At which biaxial strain in the (0001) plane does the minimum direct gap of Li2TaAsO6 (R3) reach 2.970 eV, within 0.010 eV? We answer this with PBE calculations in the unnamed plane-wave code. The accessible settings are restricted to -1.2, 0, +1.2 and +2.4 %.

The first run, at +1.2 %, gives 3.081 eV. Too high, but a single point leaves the direction open, so a second run follows at +2.4 %. It yields 2.976 eV. The result is close enough to the target of 2.970 eV, so no further runs are needed.